Control of the volume per atom of Ni4SiGe3 (Pm) through the biaxial strain in the (010) plane

Calculations with VASP at the r2SCAN level were used to find the biaxial strain in the (010) plane for which the volume per atom of Ni4SiGe3 (Pm) lies within 0.030 Å³ of 13.023 Å³. I could run the calculations only at the following settings: -1.5, 0, +1.5 and +3 %.

A first run at −1.5 % resulted in 12.781 Å³.

It is known that stretching a crystal usually gives it more volume. Because the current value was too low, this pointed to +1.5 % as the next setting, and the run there gave 13.081 Å³.

With the target bracketed by −1.5 % and +1.5 %, I chose 0 %, which lies in between, and obtained 12.936 Å³.

The search ended without a match. The target of 13.023 Å³ falls between the results for the neighbouring settings 0 % and +1.5 %, but both lie outside the tolerance. I report +1.5 % as the closest, at 13.081 Å³, and linear interpolation places the target near +0.9 %.

I list the runs here in the order in which they were performed.

```
strain (%),volume per atom (Å³)
-1.5,12.781
1.5,13.081
0,12.936
```